Determination of the biaxial strain in the (001) plane at which Si2GeSnO8 (Pm) reaches a specified mean nearest-neighbour distance

The aim is to determine the biaxial strain in the (001) plane for which Si2GeSnO8 (Pm) attains a mean nearest-neighbour distance of 1.857 Å, within a tolerance of 0.001 Å. The calculations are carried out in MACE with MACE-MPA-0. Calculations are available only at the following settings: -2, -1, 0, +1 and +2 %.

At 0 %, the initial calculation yields 1.854 Å. So far the result is too low. It is known that stretching a crystal usually moves its atoms apart. The search therefore moves to +1 %, which yields 1.857 Å. The deviation from the target is within the tolerance, and the search stops here.